## V (bcc): lattice parameter a controlled by share of V replaced by Ti

Which share of V replaced by Ti gives V (bcc) a lattice parameter a of 3.0134 Å, to within 0.0030 Å? MEAM runs in LAMMPS settle this. Runs are possible only at the following settings: 0, 3.12, 6.25 and 12.5 %.

A first run at 12.5 % yields 3.0507 Å. Since the first run sat at one end of the range and came out too high, only the settings on the opposite side are left. 6.25 % is next and gives 3.0247 Å. A linear estimate from the last two runs gives about 3.5 %. The next run uses the nearest setting, 3.12 %, and gives 3.0122 Å. The result is close enough to 3.0134 Å, and the search is complete after three runs.